Search over pressure for a target volume per atom of GeSnSb4Te8 (R-3m)

To find the pressure giving GeSnSb4Te8 (R-3m) a volume per atom of 29.4 Å³ (tolerance 0.1 Å³), a series of rev-vdW-DF2 calculations was run in VASP 6.6.1. Only the settings 0, 1.5, 3 and 4.5 GPa can be run.

The first run, at 0 GPa, gives 31.9 Å³. Given that the present value is too high and that pressure lowers the volume per atom, the appropriate next setting is 3 GPa. It gives 29.8 Å³.

The change was in the right direction but too small. A run further on, at 4.5 GPa, yields 29.1 Å³. The target of 29.4 Å³ falls between the results for 3 GPa and 4.5 GPa, which are neighbouring settings, but neither result is within the tolerance. No available setting meets the target. The nearest result is 29.1 Å³, from 4.5 GPa. A straight line between the two results gives 29.4 Å³ at about 3.9 GPa.